### The mean nearest-neighbour distance of NiPtRu2Ge4 (Pm) as the strain along [100] under uniaxial stress is varied

The task is to find the strain along [100] under uniaxial stress at which NiPtRu2Ge4 (Pm) has a mean nearest-neighbour distance of 2.4273 Å, to within 0.0006 Å, using calculations with PBEsol in VASP 6.6.1. The set of possible settings is fixed: runs can be made at -2, -1, 0, +1 and +2 %, but not at any other value.

Our first run is at 0 %, and it comes out at 2.4300 Å.

Our current result is too high, and we know that stretching a crystal usually moves its atoms apart. This tells us which side of the range to search, and the next run, with −2 %, gives 2.4245 Å.

If we draw a straight line through the two most recent results, it meets the target near −1.0 %. We therefore run at −1 %, the closest setting we can use, and get 2.4272 Å.

This meets the target of 2.4273 Å within the tolerance, and the search is complete.